Biaxial strain in the (100) plane needed to reach a target band gap for SiGe (Imm2)

Goal: find the biaxial strain in the (100) plane at which SiGe (Imm2) has a band gap of 0.79 eV within 0.02 eV, using GLLB-SC calculations in GPAW. Geometries come from an earlier relaxation with PBEsol. At settings other than -2.25, -1.5, -0.75 and 0 %, no runs can be done.

At 0 %, the first run gives 0.91 eV. With the first run at a limit of the range and its value too high, the remaining choices all lie on one side. The run at −1.5 % yields 0.63 eV. Drawing a straight line through the last two points puts the target near −0.64 %, so −0.75 % comes next and gives 0.79 eV. This falls within the tolerance, so the search for 0.79 eV ends with three runs.